A search of crystals that contain indium for a given elastic constant C12

Among 9 crystals that contain indium, one is to be found whose elastic constant C12 equals 27 GPa within a tolerance of 1 GPa. The candidates are calculated one after another, with PBEsol+D3 in SIESTA 5.4.2. The following values of the formation energy are available from earlier calculations.

| candidate | formation energy (eV/atom) |
|---|---|
| In2TeSe (R3m) | −0.3930 |
| GaIn3Se4 (P3m1) | −0.5213 |
| InBiTeSe2 (R3m) | −0.3813 |
| In2TeSe (P6_3mc) | −0.3792 |
| GaIn3Te4 (P3m1) | −0.2918 |
| MgGaInSe4 (R3m) | −0.6875 |
| AlGaIn2O6 (P-6m2) | −2.1401 |
| LiInS2 (R-3m) | −1.1296 |
| In2SeS (P6_3mc) | −0.5928 |

Among crystals that contain indium, a higher formation energy has mostly been found to go with a lower elastic constant C12. The choice of candidates is guided accordingly.

1. A first calculation is made for LiInS2, giving 35 GPa.
2. Since the result exceeds the target, the next candidate should have a higher formation energy. MgGaInSe4 is chosen (−0.6875 eV/atom), and 41 GPa is obtained.
3. The result for MgGaInSe4 has moved away from the target, contrary to the rule of thumb, so the formation energy is evidently not all that matters. The search is nevertheless continued. A value above the target calls for a crystal with a higher formation energy. The choice falls on GaIn3Se4 (−0.5213 eV/atom), which yields 27 GPa.

The crystal sought has thus been found, after three runs.